Among 15 crystals that contain gallium, one with a maximum zone-centre phonon frequency without LO shift of 220.67 cm⁻¹, within 20.00 cm⁻¹, is sought. Calculations with BEEF-vdW in VASP 6.6.1 are run one candidate at a time. For each candidate, earlier calculations provide the mean nearest-neighbour distance. These values are given in the table.

```
candidate,structure,mean nearest-neighbour distance (Å)
GaAuS2,I-42d,2.3877
Y3GaO,Pm-3m,2.5532
GaCuS2,I-42d,2.3294
AlGaIn2Se4,I-42m,2.6389
AlGaIn2Sb4,P-4m2,2.7709
LiGaS2,I-42d,2.3417
LaGa2,I4_1/amd,2.7971
GaFe2Co,F-43m,2.4929
AgGaS2,I-42d,2.3909
LuGaO3,cubic perovskite,2.0750
AlGaIn2P4,P-4m2,2.4496
AlGaIn2As4,P-4m2,2.5615
YGaO3,cubic perovskite,2.0808
GaInAs2,P3m1,2.5588
AlGaIr2,P4/mmm,2.6282
```

We choose candidates using a trend in earlier results for crystals that contain gallium. In these, the maximum zone-centre phonon frequency without LO shift is mostly lower when the mean nearest-neighbour distance is larger.

1. The first candidate is AlGaIn2As4. Its maximum zone-centre phonon frequency without LO shift comes out at 340.03 cm⁻¹.
2. The value exceeds the target. AlGaIn2Sb4, whose mean nearest-neighbour distance is larger at 2.7709 Å, is calculated next. It gives 298.30 cm⁻¹.
3. This is too high, so the next candidate has a larger mean nearest-neighbour distance: LaGa2, with 2.7971 Å. It gives 224.92 cm⁻¹.

This crystal is the one we looked for. The search ends here.